# Maximum zone-centre phonon frequency without LO shift among crystals that contain potassium

The task is to find a crystal with a maximum zone-centre phonon frequency without LO shift of 477.93 cm⁻¹, within 20.00 cm⁻¹, among 14 crystals that contain potassium. The maximum zone-centre phonon frequency without LO shift of each candidate is computed separately with PET-MAD-S 1.6 in UPET. The table lists the mean nearest-neighbour distance of every candidate, taken from earlier calculations.

```
candidate,mean nearest-neighbour distance (Å)
K2LiAs (P6_3/mmc),3.112
K2SiPbTe4 (C2/m),3.042
K6Br3N (Fm-3m),2.957
KNa2SbBr6 (P4/m),2.920
K2PbClF6 (Fm-3m),2.387
CsKCa2Sb2 (Pmmm),3.352
K4AsF (R-3m),2.875
K3BiSbCl9 (P3m1),2.766
KSn2AsBr2 (P-6m2),3.084
K2SnPbH6 (P4/mmm),2.356
KCdSb (P4/nmm),3.175
KLaCd4 (F-43m),3.211
KLiPbN2 (P-4m2),2.333
KNa2InF6 (Fm-3m),2.323
```

The choice is guided by a trend seen in earlier results for crystals that contain potassium: a larger mean nearest-neighbour distance mostly comes with a lower maximum zone-centre phonon frequency without LO shift.

We begin with KSn2AsBr2 and obtain 189.02 cm⁻¹.

The result falls short of the target. We therefore choose K3BiSbCl9, whose mean nearest-neighbour distance is smaller (2.766 Å), and obtain 310.89 cm⁻¹.

A linear estimate based on the last two runs points to a mean nearest-neighbour distance of about 2.330 Å. KLiPbN2, at 2.333 Å, is the nearest remaining choice and gives 473.51 cm⁻¹.

The condition is satisfied, and the search is complete after three runs.